# Selection among crystals of space group Pmmm by maximum zone-centre phonon frequency without LO shift

Objective: identify which of 9 crystals of space group Pmmm has a maximum zone-centre phonon frequency without LO shift of 250 cm⁻¹, within 2 cm⁻¹. The maximum zone-centre phonon frequency without LO shift is calculated with EAM in LAMMPS, one candidate at a time. The mean atomic mass of each candidate is already known and is listed below.

\begin{tabular}{lr}
\hline
candidate & mean atomic mass (u) \\
\hline
Co3Ni7PdPt & 74.1 \\
Fe3Co2Ni7 & 58.0 \\
Ta3Mo5 & 127.8 \\
Fe2CoNi & 57.3 \\
Fe2CoCu & 58.5 \\
Co2CuPt & 94.1 \\
Fe2CoPt & 91.4 \\
Fe2CoPd & 69.3 \\
NiCu7Ag2Pt2 & 92.5 \\
\hline
\end{tabular}

Earlier results for crystals of space group Pmmm show that a higher mean atomic mass mostly goes with a lower maximum zone-centre phonon frequency without LO shift. This guides the choice among crystals of space group Pmmm.

1. First run: Co3Ni7PdPt, giving 304 cm⁻¹.
2. The result is above the target, so the next candidate has a higher mean atomic mass: Ta3Mo5, at 127.8 u. It gives 249 cm⁻¹.

This crystal meets the target of 250 cm⁻¹ within tolerance. The search ends after two runs.